A wanted band gap among crystals that contain oxygen

We look for a band gap of 5.7 eV, within 0.2 eV, among 11 crystals that contain oxygen. Each candidate is calculated in turn with MVS in VASP. Structural relaxation was done first, with r2SCAN, and the calculations here were run on the resulting structures. Below, the candidates are listed with their known mean atomic masses.

```
candidate         mean atomic mass (u)
Al2O3 (Cmcm)                     20.39
PbO (rock salt)                 111.60
Bi4TeSO4 (Cmmm)                 105.96
Y2TaP3O (Immm)                   66.81
La4TeSO4 (Cmmm)                  77.93
HfSnO4 (Cmmm)                    60.20
Sr2HfTiO6 (I4/m)                 49.76
Ag3AsO4 (R3c)                    57.82
HfO2 (P4_2/nmc)                  70.16
SrPbO2 (P4/mmm)                  81.70
Pb4Bi2O (I4/mmm)                180.39
```

Earlier results for crystals that contain oxygen show that those with a higher mean atomic mass mostly have a smaller band gap. This guides the choice of the next candidate.

For Sr2HfTiO6, the first candidate, the result is 3.2 eV.

The value falls short, so the next choice is Al2O3, with a lower mean atomic mass of 20.39 u. It comes out at 5.9 eV.

That matches the target 5.7 eV within the tolerance, and the search ends after two runs.